Tuning the volume per atom of TaNbN2 (Cm) by strain along [001] under uniaxial stress

We determine the strain along [001] under uniaxial stress for which the volume per atom of TaNbN2 (Cm) equals 11.007 Å³ within 0.010 Å³, and we do so by running LDA calculations in VASP 6.6.1. We can only run the calculations at -1.2, 0, +1.2 and +2.4 %.

The first run, at 0 %, gives 11.072 Å³.

So far the result is too high. We know that stretching a crystal usually gives it more volume. This points to −1.2 %, which yields 11.010 Å³. The search stops here, with two runs in total, because this value matches 11.007 Å³ closely enough.